Screening crystals of space group P1 for a wanted band gap

The question is which of 9 crystals of space group P1 reaches a band gap of 1.030 eV, to within 0.050 eV. Each candidate is calculated in turn using PBEsol in VASP.

Values of formation energy from earlier calculations are collected for all candidates in the following table.

| candidate | formation energy (eV/atom) |
|---|---|
| In10Sb3As6P | −0.146 |
| LuScSiGeO7 | −3.011 |
| K4Se3S3 | −0.785 |
| Sn4Se5S3 | −0.282 |
| Sn4Se7S | −0.270 |
| Cu2Au3Sn | −0.040 |
| ZnCd3HgTe5 | −0.328 |
| Zn2Cd3HgTe6 | −0.341 |
| MgZnCd2Te3Se | −0.545 |

The choice was guided by earlier results for crystals of space group P1, among which those with a higher formation energy mostly have a smaller band gap. Sn4Se5S3 is calculated first, with a result of 1.214 eV. Because this is too high, we move to a higher formation energy and calculate In10Sb3As6P, whose formation energy is −0.146 eV/atom. This gives 0.000 eV. This is too low, so a crystal with a lower formation energy is next: Sn4Se7S, whose formation energy is −0.270 eV/atom. It gives 1.052 eV. This is within the tolerance, and the search ended after three runs with this crystal.